Density of Mo (bcc) as a function of pressure

The task is to find the pressure at which Mo (bcc) has a density of 10.46 g/cm³, within 0.02 g/cm³. The runs use spline MEAM in LAMMPS 22 Jul 2025. Runs can be made only at 0, 3, 6, 9 and 12 GPa. Settings in between cannot be run.

At 0 GPa, the first run gives 10.03 g/cm³. Because pressure raises the density and the current value is too low, the next setting to try is 6 GPa. This yields 10.27 g/cm³.

By a linear estimate the target lies near 10.8 GPa. The nearest setting available is 12 GPa. Result: 10.47 g/cm³. That meets the tolerance, and the search stops after three runs.